The task is to find the biaxial strain in the (001) plane at which ThB6 (Pm-3m) has an in-plane stress of 4.028 GPa, to within 0.900 GPa. The in-plane stress is calculated with r2SCAN in the unnamed plane-wave code. Runs are possible at -1.6, -0.8, +0.8 and +1.6 % and at no other setting.

The first run, at -1.6 %, gives -9.713 GPa.
The value so far is too low. Since more stretching needs more tensile stress, the next setting to try is +0.8 %, which gives 4.344 GPa.
This is within the tolerance of the target, so the search ends here.
An interpolation between the runs places exactly 4.028 GPa at about +0.746 %.